Which of 10 crystals that contain magnesium reaches a formation energy of −1.39 eV/atom, within 0.09 eV/atom? We answer this with SevenNet-0 in SevenNet 0.13.0, calculating one candidate at a time. Earlier calculations supply these values of the mean nearest-neighbour distance for the candidates:

| candidate | structure | mean nearest-neighbour distance (Å) |
|---|---|---|
| MgSiN2 | Pna2_1 | 1.84 |
| Mg2SiGeSn2O10 | Cm | 1.92 |
| Sr2MgGe2O7 | P-42_1m | 1.92 |
| YMg | CsCl type | 3.29 |
| MgGeP2 | R-3m | 2.57 |
| Mg3ZnS3O | Amm2 | 2.18 |
| MgZn3Se4 | R3m | 2.50 |
| MgAg3 | Cu3Au type | 2.95 |
| Mg5CdO6 | P-6m2 | 2.08 |
| MgHfN2 | P3m1 | 2.08 |

The search draws on a trend from earlier results: crystals that contain magnesium with a larger mean nearest-neighbour distance mostly have a higher formation energy.

1. First, we calculate YMg and obtain −0.11 eV/atom.
2. Since the value is too high, we move to a smaller mean nearest-neighbour distance and calculate MgZn3Se4 (2.50 Å), which yields −0.85 eV/atom.
3. The result exceeds the target. We pick Mg3ZnS3O, with a smaller mean nearest-neighbour distance of 2.18 Å, and obtain −1.45 eV/atom.

That matches the target of −1.39 eV/atom within the tolerance, and the search ends after three runs.